Matching a wanted minimum direct gap within crystals that contain selenium

This search looks for a crystal with a minimum direct gap of 0.7 eV, within 0.1 eV, among 8 crystals that contain selenium. Each candidate in turn gets a PBEsol calculation in SIESTA. All calculations use structures relaxed beforehand with r2SCAN. For all candidates, the mean atomic mass is available beforehand, as listed below.

| candidate | structure | mean atomic mass (u) |
|---|---|---|
| Cd3TeSe2 | Cmc2_1 | 103.80 |
| Mg8Te7Se | Pmm2 | 72.91 |
| Pb8TeSe7 | C2/m | 146.12 |
| Na3AsSe3 | R3c | 54.40 |
| Pb2SeS | P4/nmm | 131.36 |
| Zn4PbTe4Se | R3m | 105.81 |
| Ge3Te2Se | C2/m | 92.01 |
| ZrHf2SnSe8 | I-42m | 99.89 |

For crystals that contain selenium, earlier results indicate that the mean atomic mass and the minimum direct gap mostly move in opposite directions. The search therefore picks candidates by their mean atomic mass.

For the first candidate, Na3AsSe3, the calculation yields a minimum direct gap of 1.9 eV. Since the value is too high, the next choice is ZrHf2SnSe8, with a higher mean atomic mass of 99.89 u. The calculation returns 0.7 eV. The search therefore ends with this crystal as the one sought.